Calculations with PBEsol in GPAW determine the pressure at which CuAgS (P4/nmm) has a lattice parameter c of 5.9530 Å, to within 0.0040 Å. The available settings are limited to 0, 4, 8 and 12 GPa.

At 4 GPa the result is 5.9802 Å. The result so far is too high, and pressure usually shortens the lattice parameters. This points to 12 GPa, which gives 5.9331 Å. By a linear estimate the target lies at about 8.6 GPa. The next run is at the nearest available setting, 8 GPa: 5.9557 Å. This is within tolerance. The search ends.

Runs, in order of execution:

```
pressure (GPa)   c (Å)
4               5.9802
12              5.9331
8               5.9557
```